Density of Sr2TiO4 (I4/mmm) as a function of pressure

For Sr2TiO4 (I4/mmm), the pressure is varied until the density reaches 5.267 g/cm³, within 0.020 g/cm³. Each value comes from PET-OMAD-S in UPET. Runs are only possible at the settings 0, 5, 10 and 15 GPa.

The search begins at 15 GPa, with a result of 5.582 g/cm³. Pressure raises the density. With the value so far too high, the search continues at 10 GPa, which yields 5.436 g/cm³. A straight line through the last two runs reaches the target at about 4.2 GPa. The nearest available setting is 5 GPa, which gives 5.276 g/cm³. This is within tolerance: 5 GPa gives 5.276 g/cm³ against a target of 5.267 g/cm³, after three runs.